For AlCuO2 (Pna2_1), we want to find the biaxial strain in the (010) plane at which the effective electron mass comes to 0.694 mₑ, within 0.005 mₑ. We answer this with calculations using PBEsol in VASP 6.6.1. We cannot choose any setting we like here. The only ones we can run are 0, +1, +2 and +3 %.

As a starting point we choose 0 %, and the calculation gives 0.615 mₑ.
A value that is too low at an extreme setting narrows the search a good deal: only the settings on one side are left. Following this, we move on to +2 %. The calculation gives 0.694 mₑ.
This is close enough to the target of 0.694 mₑ, so the search ends after two runs.